**Finding the biaxial strain in the (11-20) plane that sets the mean nearest-neighbour distance of Hf2CN (R-3m)**

The mean nearest-neighbour distance of Hf2CN (R-3m) should come to 2.292 Å, give or take 0.001 Å. We vary the biaxial strain in the (11-20) plane and compute the mean nearest-neighbour distance with PET-MAD-S 1.6 in UPET. We can only run the calculations at 0, +1, +2 and +3 %.

Starting at +3 % yields 2.305 Å.

So far the result is too high. We know that stretching a crystal usually moves its atoms apart. This points to +2 %, which gives 2.298 Å.

A straight line through the last two runs reaches the target near +1.1 %. The closest available setting is +1 %, which gives 2.292 Å.

That is close enough to 2.292 Å. The search stops after three runs.